The question here is which pressure gives AgS2N (Imm2) a lattice parameter a of 2.7372 Å, within 0.0060 Å. It is answered by a series of PBE+D3(BJ) calculations in VASP 6.6.1. Calculations are available only at the settings 0, 2, 4 and 8 GPa.

A first calculation at 0 GPa gives a value of 2.8189 Å. It is established that pressure usually shortens the lattice parameters. Since the value so far is too high, the search moved to 4 GPa, where the calculation gave 2.7362 Å.

The target is met at 4 GPa, where the calculation gives 2.7362 Å. This took two runs. An interpolation between the calculated points places the exact value of 2.7372 Å at roughly 3.95 GPa.